### Share of Sn replaced by Pb as a means of setting the density of Si4Ge3Sn3 (Cm)

Calculations with PBE in VASP are used to locate the share of Sn replaced by Pb at which the density of Si4Ge3Sn3 (Cm) reaches 5.48 g/cm³ to within 0.07 g/cm³. Runs are limited to 0, 33.3, 50, 83.3 and 100 %, and no intermediate settings are available.

The initial calculation at 100 % yields 5.72 g/cm³.

At the extreme setting used first, the value was too high. Settings on one side are therefore the only ones left, and 83.3 % was tried next. It gave 5.51 g/cm³.

With this, the target of 5.48 g/cm³ is met within the tolerance, and the search stops here.